**Adjusting the pressure until MgGaAgPt (F-43m) has the wanted density**

For MgGaAgPt (F-43m), I look for the pressure at which the density comes to 10.14 g/cm³, within 0.03 g/cm³, using optB88-vdW in CP2K. The available runs cover 0, 2, 4 and 8 GPa, with nothing in between.

The first result, at 0 GPa, is 9.78 g/cm³. At this point the result is too low, and pressure raises the density. That points to 4 GPa, and the run there gives 10.13 g/cm³. That result is close enough to 10.14 g/cm³, and the search ends after two runs.